We look among 11 films that contain cadmium for one with an ionisation energy of 8.282 eV, within 0.030 eV. The ionisation energy is calculated for one candidate at a time, with PBEsol+D3(BJ) in GPAW 26.7.0. Structural relaxation was done separately, with PBE.

For each candidate, the band gap is known from earlier calculations. The values are as follows.

```
candidate	crystal structure	film	band gap (eV)
ZnCdTe2(11-20)	R3m	9.0 Å	1.47
CdSe(11-20)	NiAs type	10.2 Å	0.68
ZnCdSeS(11-20)	P3m1	8.2 Å	1.83
Cd3TeSeS(11-20)	P3m1	4.4 Å	1.95
Cd5Te3S2(110)	–	12 Å, S at the surface	0.81
Cd2HgTe2Se(010)	Imm2	9.2 Å	0.93
Zn2CdS3(100)	I-4m2	7.9 Å	1.93
Cd2SeS(11-20)	P3m1	8.6 Å	1.61
Cd3Te2S(10-10)	–	12 Å, S at the surface	0.89
CdF2(111)	fluorite	19.0 Å	2.82
LiCdAs(110)	half-Heusler	6.7 Å	0.50
```

In earlier results for films that contain cadmium, a higher ionisation energy mostly comes with a larger band gap. Candidates are chosen with this in mind.

We start with ZnCdSeS(11-20). It gives 6.025 eV.

Since the value is too low, we try CdF2(111). Its band gap of 2.82 eV is larger. The result is 8.299 eV.

This crystal is the one sought, and the search stops.